For BSb (single layer), the biaxial strain in its plane is sought at which the minimum optical phonon frequency comes to 111.2 cm⁻¹, with a tolerance of 2.0 cm⁻¹. The runs are PBEsol calculations performed in GPAW. The available runs are restricted to -1, 0, +1 and +2 %, and no intermediate settings can be computed.

The first run, at 0 %, gives 116.5 cm⁻¹. This exceeds the target. To establish which way the value changes, a second run is made at +1 %, with the result 123.8 cm⁻¹. From a linear estimate based on the last two runs, the target lies at about -0.7 %. The next run is therefore made at -1 %, the nearest available setting, and gives 104.5 cm⁻¹. The search ends without a suitable setting. Although 111.2 cm⁻¹ lies between the results for the adjacent settings -1 % and 0 %, both fall outside the tolerance. The nearer result is that for 0 %, 116.5 cm⁻¹, and a straight line between the two reaches the target at about -0.4 %.

The runs described above are listed below in the order in which they were performed.

```
strain (%)  min. optical phonon at Γ (cm⁻¹)
0                                     116.5
1                                     123.8
-1                                    104.5
```